This search looks for the share of Ga replaced by Sn at which the lattice parameter c of AlGa (R-3m) equals 14.0438 Å within 0.0200 Å. Each run is a MACE-MPA-0 calculation in MACE 0.3.16. Only the following settings can be used for a run: 0, 6.25, 12.5 and 25 %.

Starting at 25 %, I get 14.4610 Å. Because the first run, at the end of the range, gave a value that was too high, I could only move in one direction. I chose 6.25 % and obtained 14.1507 Å. Still short of the target, I go further in the same direction, to 0 %, which gives 14.0526 Å. That is within the tolerance, so the search stops here.